## Screening crystals of space group Pmn2_1 for a target effective hole mass

This workflow searches 10 crystals of space group Pmn2_1 for an effective hole mass of 0.72 mₑ, accepting results within 0.07 mₑ. Each candidate is calculated in turn with PBEsol in VASP. The band gap of each candidate is known from earlier calculations and is listed below.

```
candidate  band gap (eV)
LiBiTeSe           0.752
AlGaS3             1.436
Zn3TeN4            0.370
K3AuSi3Ge          0.758
AlGaSe3            0.545
Al2PBr             1.240
Zn2TeSe            0.781
KLaSiCO6           3.739
Si3Ge              0.436
Li2CdSiO4          2.861
```

The search draws on a trend seen in earlier results for crystals of space group Pmn2_1, where a larger band gap mostly comes with a larger effective hole mass.

1. First, Al2PBr is calculated, giving 1.28 mₑ.
2. As the value exceeds the target, a crystal with a smaller band gap is chosen next. This is Zn3TeN4, at 0.370 eV, and the result is 0.20 mₑ.
3. Drawing a straight line through the two most recent results points to a band gap near 0.789 eV. We therefore try Zn2TeSe (0.781 eV) and obtain 0.21 mₑ.

The search ends here without a match. On the basis of the results so far and the rule guiding the search, the wanted crystal should have a band gap between 0.781 eV and 1.240 eV, but none of the candidates not yet calculated falls in that range. The closest result was that of Zn2TeSe, at 0.21 mₑ.